The minimum direct gap of Ti2SnPbO6 (P4/mmm) should reach 1.20 eV, within 0.01 eV. The pressure needed for this is found from PBE calculations in VASP. All structures come from an earlier relaxation with PBEsol. Calculations are available only at the following settings: 0, 3, 6 and 9 GPa.

The run at 0 GPa comes first and gives 1.24 eV.

A value that is too high at an extreme setting leaves one direction open. The search moves to 3 GPa, which gives 1.20 eV. The target of 1.20 eV is thus met within the tolerance, and the search stops here.